**Finding the biaxial strain in the (0001) plane at which InAlN2 (P3m1) reaches a chosen strain normal to the plane**

Calculations with PBE in GPAW are used to find out which biaxial strain in the (0001) plane brings the strain normal to the plane of InAlN2 (P3m1) to 0.478 %, to within 0.090 %. Only a fixed set of settings is available for the runs, namely -1.6, -0.8, +0.8 and +1.6 %.

At +0.8 %, the first calculation gives -0.445 %. Because a crystal that is stretched in a plane usually gets thinner across it, and the value at this point is too low, it makes sense to move to -1.6 %. This run gave 0.874 %.

Following a straight line through the last two points, the target should be reached at about -0.88 %. At -0.8 %, the closest setting available, the result is 0.439 %. This meets the target of 0.478 % within the tolerance, and the search ends.